The question for Ga2InSb3 (I-4m2) is at which biaxial strain in the (100) plane its volume per atom reaches 30.11 Å³, within 0.08 Å³. We are answering it with PBEsol calculations in VASP. Only -1.2, 0, +1.2 and +2.4 % are open to us as settings for the runs.

First up is the run at 0 %, which gives 30.57 Å³.

Our current value is too high, and stretching a crystal usually gives it more volume. That tells us which side to search, so the next setting was -1.2 %, giving 30.09 Å³.

That result falls inside the tolerance, which completes the search.

For exactly 30.11 Å³, interpolation between the runs gives a setting of about -1.15 %.